For ScGaN2 (R-3m), the task is to find the biaxial strain in the (0001) plane at which the density equals 5.352 g/cm³ to within 0.006 g/cm³. The runs below are RPBE calculations done in VASP 6.6.1. You may choose only among -0.5, 0, +0.5 and +1 %, since no other settings can be run.

As a starting point, we take 0 %. The result is 5.438 g/cm³. We know that stretching a crystal usually lowers its density. With the current value too high, this points to +1 % as the next setting, which gives 5.353 g/cm³. Since this is close enough to 5.352 g/cm³, the search is complete.